Using CHGNet 0.3.0 in the chgnet package, I calculate the mean nearest-neighbour distance of 15 crystals of three elements one at a time until one reaches 1.9172 Å within 0.0300 Å.

The table below lists the mean atomic mass of each candidate, which is already known.

```
candidate,structure,mean atomic mass (u)
CsBiF4,R-3m,70
FeCoP,Pnma,49
In3AsP2,Imm2,80
NaHO,Cmcm,13
CdZnS2,P3m1,60
MgMn6Sn6,P6/mmm,82
GeSnSe2,R-3m,87
CoNiTe2,P-3m1,93
Al3InSb4,R3m,85
TiVO4,R-3m,27
Ga4BiAs3,Pmm2,89
MgSiN2,R-3m,20
HfTi3O8,P2/m,38
Fe2Ni5Pt,Cmmm,75
Al2GaN3,Cm,28
```

Earlier results for crystals of three elements show that those with a higher mean atomic mass mostly have a larger mean nearest-neighbour distance. I use this to choose the next candidate.

I start with Ga4BiAs3, which gives 2.5301 Å. Above the target. A crystal with a lower mean atomic mass comes next, FeCoP with 49 u, giving 2.2029 Å. Linear estimate from the last two runs: a mean atomic mass of about 14 u. Of those left, NaHO (13 u) is nearest and gives 1.4324 Å. From the last two results, a linear estimate puts the target at a mean atomic mass of about 36 u. Among the remaining crystals, HfTi3O8 is closest with 38 u. It gives 1.9889 Å. A straight line through the last two results puts the target at a mean atomic mass of about 35 u. Of the candidates left, Al2GaN3 comes nearest, with 28 u, and it gives 1.9113 Å. The result lies within the tolerance, so this crystal is the one sought.